Which of 12 films with (001) faces comes to an ionisation energy of 6.5 eV, within 0.1 eV, was determined through successive PBEsol calculations in Quantum ESPRESSO 7.5, one candidate per run. The candidates and their band gap, as known from earlier calculations, are set out below.

```
candidate,crystal structure,film,band gap (eV)
Na2CdSnS4(001),I-42m,13.1 Å,0.72
YNbO4(001),P2_1,5.3 Å,2.33
HfTiO4(001),P2/c,5.1 Å,2.95
CaMgSi(001),Pnma,8.2 Å,0.21
NaScSi2O6(001),C2/c,10.3 Å,2.42
RbCl(001),rock salt,16.4 Å,4.80
Al2SiO5(001),Cmcm,13.6 Å,4.93
InS(001),Pnnm,7.9 Å,1.25
PbF2(001),P4_12_12,12.1 Å,4.15
Mg2Cd3O5(001),–,"12 Å, Mg at the surface",0.54
ZrO2(001),P2_1/c,7.8 Å,3.88
Zr3Hf3S4O8(001),–,"8 Å, S at the surface",2.03
```

For films with (001) faces, earlier calculations indicate that the ionisation energy is mostly higher where the band gap is larger. The search made use of this. Starting with InS(001), the calculation gives an ionisation energy of 5.6 eV. Too low a value calls for a larger band gap, so YNbO4(001), with 2.33 eV, follows and gives 3.6 eV. The result for YNbO4(001) moved away from the target, contrary to the rule of thumb, which shows that the band gap is not the only factor. Since the value falls short of the target, the next candidate is Al2SiO5(001), whose band gap is larger at 4.93 eV. Its result is 7.8 eV. According to a linear estimate, the target corresponds to a band gap of about 4.13 eV. The candidate closest to this among those left is PbF2(001) (4.15 eV), with a result of 6.5 eV. This crystal is therefore the one that was sought, and the search ended there.